**Selecting from films with (110) faces by minimum direct gap**

Among 9 films with (110) faces, the aim is to find a crystal with a minimum direct gap of 3.2 eV, within 0.2 eV. Each candidate is calculated in turn, using PBEsol in the unnamed code.

The table below lists the mean nearest-neighbour distance of each candidate, as known from earlier calculations.

```
candidate       crystal structure                     film  mean nearest-neighbour distance (Å)
TaGaO4(110)              I4_1/amd                    6.8 Å                                 1.88
Pb5Te4Se(110)              I4/mmm                    6.4 Å                                 2.97
Ba2Sn3O8(110)                C2/m                    5.7 Å                                 2.11
CdSiP2(110)                 I-42d                   10.0 Å                                 2.30
KF(110)                 rock salt                    3.8 Å                                 2.46
In5Sb2As3(110)                  –  11 Å, Sb at the surface                                 2.64
YPO4(110)                I4_1/amd                    9.7 Å                                 1.67
HfSiO4(110)              I4_1/amd                    7.0 Å                                 1.72
GaInP2(110)                Pmn2_1                    3.6 Å                                 2.32
```

In earlier results for films with (110) faces, crystals whose mean nearest-neighbour distance is larger mostly have a minimum direct gap that is smaller, which serves as a guide for the selection.

1. The first calculation, for In5Sb2As3(110), yields 0.4 eV.
2. This is too low, so the next candidate should have a smaller mean nearest-neighbour distance. The choice is Ba2Sn3O8(110), whose mean nearest-neighbour distance is 2.11 Å, and it gives 2.2 eV.
3. From the last two points, a linear estimate suggests a mean nearest-neighbour distance of roughly 1.82 Å. The candidate nearest to this is TaGaO4(110), with 1.88 Å, and its result is 3.1 eV.

This crystal satisfies the target within the tolerance, which ends the search after three runs.